This part concerns RuSi (P2_13). Using PBEsol calculations in VASP, I search for the pressure at which its lattice parameter a is 4.6643 Å, give or take 0.0020 Å. I can only run calculations at the following settings: 0, 1.5, 3, 4.5 and 6 GPa.

My first calculation was at 6 GPa. The result is 4.6542 Å.

The value so far was too low. Since pressure usually shortens the lattice parameters, I moved to 4.5 GPa, on the side this points to, and obtained 4.6631 Å. This is within the tolerance, so I stopped the search after two runs.